The task is to find, among 11 crystals of space group I4/mmm, one with a formation energy of -0.32 eV/atom, within 0.04 eV/atom. Candidates are calculated one by one with r2SCAN+rVV10 in the unnamed plane-wave code.

Each candidate's mean atomic mass is already available. The table shows it:

```
candidate   mean atomic mass (u)
InNi2Cu                    73.94
GaNi7P2                    54.25
Fe2PdPt5                  149.19
Sn3TeS2                    91.31
NiPdSn                     94.61
InAg3                     109.61
CuAg3                      96.79
Co2Ni3Si10                 38.32
Y7ScIn4N12                 53.94
Sc2PC2                     28.98
Hf2TiC3                    73.48
```

For crystals of space group I4/mmm, mean atomic mass and formation energy mostly rise together in earlier results. A higher mean atomic mass thus points to a higher formation energy. This rule is limited to crystals of space group I4/mmm. NiPdSn is calculated first and gives -0.26 eV/atom. Too high. Next comes Sn3TeS2, whose mean atomic mass is lower at 91.31 u. Its result is -0.35 eV/atom. This crystal meets the target. No further candidates are needed.